### Searching among crystals that contain germanium for a chosen minimum direct gap

A minimum direct gap of 7.34 eV, within 0.08 eV, is the target. The 9 candidates are crystals that contain germanium, and each is calculated individually with G0W0@PBE in ABINIT. The structures were not relaxed at the level used here. They were relaxed beforehand with PBEsol.

For all candidates, the mean atomic mass is known in advance. It is listed in the following table.

```
candidate              mean atomic mass (u)
HfNiGe (half-Heusler)                103.27
ZrGeO4 (P-4m2)                        37.98
SiGe2 (P3m1)                          57.78
TiGeO4 (P-4m2)                        30.75
SiGeO4 (F-43m)                        27.45
SiGe (Pmma)                           50.36
Mg2Ge (antifluorite)                  40.41
SiGe (Cm)                             50.36
CsGeBr3 (R3m)                         89.05
```

Within crystals that contain germanium, earlier results show a trend. Those whose mean atomic mass is higher mostly have a minimum direct gap that is smaller. This trend guides which candidate is taken next.

Beginning with TiGeO4, the calculated minimum direct gap is 3.16 eV. A result that is too low calls for a lower mean atomic mass. The candidate SiGeO4 has 27.45 u. It yields 7.38 eV. The target was 7.34 eV, and this result lies within the tolerance. This crystal is therefore the one that was sought.